## Finding the pressure that gives Na2NbNO6 (R32) a chosen minimum direct gap

The question here is at which pressure the minimum direct gap of Na2NbNO6 (R32) reaches 3.85 eV, within 0.02 eV. We answer it with HSE06@PBE calculations in GPAW 26.7.0. The crystal structures were relaxed beforehand with PBEsol, and these calculations start from those structures. The settings we can run are 0, 2.5, 5, 7.5 and 10 GPa, and those are the only ones available to us.

Starting at 0 GPa, we get 4.00 eV. Since the first run sat at one end of the range and its value was already too high, there is only one direction left to go. So we move to 5 GPa, which gives 3.75 eV. The linear estimate from the last two runs is about 3.0 GPa. We take 2.5 GPa, the nearest setting we have, which gives 3.85 eV. Close enough, so no further runs are needed.

For reference, the table collects all of those runs in sequence.

| pressure (GPa) | minimum direct gap (eV) |
|---|---|
| 0 | 4.00 |
| 5 | 3.75 |
| 2.5 | 3.85 |